## Finding a crystal with a given Debye temperature among crystals of three elements

This section searches 12 crystals of three elements for one with a Debye temperature of 198.54 K, to within 10.00 K. Candidates are calculated one at a time with PW91 in SIESTA.

The mean atomic mass of every candidate is already known and is listed in the following table.

| candidate | structure | mean atomic mass (u) |
|---|---|---|
| Cd2SeS | R3m | 84 |
| NaBiTe2 | R-3m | 122 |
| CaGa2Se4 | I-4 | 71 |
| LiNbO3 | R3c | 30 |
| Li4ZrTi3 | I4mm | 33 |
| Li2ZrTi | Imma | 38 |
| KMgAs | P4/nmm | 46 |
| LuAlIn2 | P4/mmm | 108 |
| KCaI3 | P4/mbm | 92 |
| Na3LiI4 | P-43m | 73 |
| GaH2F | P4/mmm | 23 |
| Sc2InN3 | P-3m1 | 41 |

The choice was guided by a trend seen in earlier results for crystals of three elements, namely that a higher mean atomic mass mostly comes with a lower Debye temperature. For Li4ZrTi3, the first candidate, the Debye temperature is 306.66 K. With the result too high, KMgAs is chosen next for its higher mean atomic mass of 46 u. It gives 280.91 K. Since the result lies above the target, the next candidate should have a higher mean atomic mass. This is CaGa2Se4, with 71 u, and its calculation gives 192.23 K. The result agrees with the target of 198.54 K within the tolerance, and the search among the crystals ends here.